Which of the crystals that contain phosphorus reaches a given minimum optical phonon frequency

We calculate the minimum optical phonon frequency of 11 crystals that contain phosphorus one by one with PBEsol in VASP 6.6.1 until one reaches 162.8 cm⁻¹ within 2.0 cm⁻¹. Previous calculations already determine the volume per atom for every candidate, which the table summarises.

| candidate | volume per atom (Å³) |
|---|---|
| Ga2InSbP2 (I-4m2) | 24.529 |
| Ca2AuP (Heusler) | 21.886 |
| Al4GaP5 (R3m) | 20.399 |
| Al5AsP4 (Imm2) | 20.930 |
| Cs2Mg2SbP (P4mm) | 31.662 |
| K2Be2AsP (P-6m2) | 21.337 |
| In2TlP3 (P3m1) | 25.971 |
| Ga4SbAs2P (Pm) | 23.433 |
| Mg3P2 (P-3m1) | 19.204 |
| BaPI (Cc) | 34.846 |
| ScGaAsP (P3m1) | 24.245 |

Earlier results establish a rule that holds for crystals that contain phosphorus: as the volume per atom rises, the minimum optical phonon frequency mostly falls. This rule steers the search. Our first calculation, for Al4GaP5, gives a minimum optical phonon frequency of 65.2 cm⁻¹. To bring the result up, we take a crystal with a smaller volume per atom, namely Mg3P2 at 19.204 Å³. Its result is 162.3 cm⁻¹. Mg3P2 meets the target with 162.3 cm⁻¹, after two runs.